### Setting the density of GaAs (zinc blende) by biaxial strain in the (111) plane

At what biaxial strain in the (111) plane does the density of GaAs (zinc blende) reach 5.18 g/cm³, within 0.02 g/cm³? Calculations with bond-order in LAMMPS answer this. Only -3, -1.5, 0, +1.5 and +3 % are open to calculation.

We start at −1.5 % and get 5.40 g/cm³. Current value: too high. Because stretching a crystal usually lowers its density, we move to +1.5 %. Result: 5.18 g/cm³. That is within the tolerance, so no further run is needed. Total: two runs.